The question here is at which strain along [010] under uniaxial stress the density of Pb4TeSeS2 (Cmmm) reaches 8.001 g/cm³, within 0.010 g/cm³. We answer it with calculations using PBEsol in VASP 6.6.1. Calculations are available only at the following settings: -2, -1, 0, +1 and +2 %.

At 0 %, the first run gives 8.040 g/cm³. Given that the value is too high and that stretching a crystal usually lowers its density, the appropriate next setting is +2 %. It yields 7.904 g/cm³.

A straight line through the last two runs reaches the target at about +0.6 %. The nearest setting available is +1 %, which gives 7.971 g/cm³. The closest result is 7.971 g/cm³, obtained with +1 %. That setting and its neighbour form the pair 0 % and +1 %, whose results bracket 8.001 g/cm³ without either falling within the tolerance. A straight line between them meets the target at approximately +0.6 %.

The runs described so far are summarised below, in the order in which they were made.

```
strain (%)	density (g/cm³)
0	8.040
2	7.904
1	7.971
```